## Finding the pressure at which Sr2ZrTiO6 (P4/mmm) reaches a target volume per atom

The task is to find the pressure at which Sr2ZrTiO6 (P4/mmm) has a volume per atom of 13.02 Å³, to within 0.05 Å³. Calculations with PET-OMat-S, performed in UPET 0.3.1, provide the answer. Calculations can be carried out only at the following settings: 0, 5, 10 and 15 GPa.

Starting at 0 GPa, the value comes out as 13.39 Å³.

It is known that pressure lowers the volume per atom. With the present value too high, the search therefore continues with 5 GPa, and the result is 13.00 Å³.

This agrees with the target of 13.02 Å³ within the tolerance, which concludes the search after two runs.